Finding the biaxial strain in the (10-10) plane at which KNbO3 (R3m) reaches a target strain normal to the plane

The aim is to find the biaxial strain in the (10-10) plane at which KNbO3 (R3m) has a strain normal to the plane of -0.994 %, to within 0.100 %. I use PBEsol in CP2K. Runs are available at -2, -1, +1 and +2 % and at no other settings.

At +2 %, the result is -1.180 %. Result so far: too low. It is known that a crystal that is stretched in a plane usually gets thinner across it, which points to +1 %. That run gives -0.702 %. I found no setting that works. The target of -0.994 % lies between the results for +1 % and +2 %, which are neighbours in the list, yet both miss the tolerance. Closest: +2 %, with -1.180 %. Linear interpolation puts the target near +1.6 %.